Finding the biaxial strain in the (001) plane at which RbI (CsCl type) reaches a given band gap

Using HSE06@PBE in GPAW, we search for the biaxial strain in the (001) plane at which the band gap of RbI (CsCl type) lies within 0.010 eV of 4.387 eV. The crystal structures used here had been relaxed beforehand with another method, PBEsol. Runs are available only at -2, -1, 0, +1 and +2 %, and no intermediate settings may be used.

The first run, at −1 %, gives 4.506 eV. The value is above the target. Since one run alone does not show the direction, we try +1 % next and obtain 4.382 eV. This is within the tolerance of the target, so the search ends here.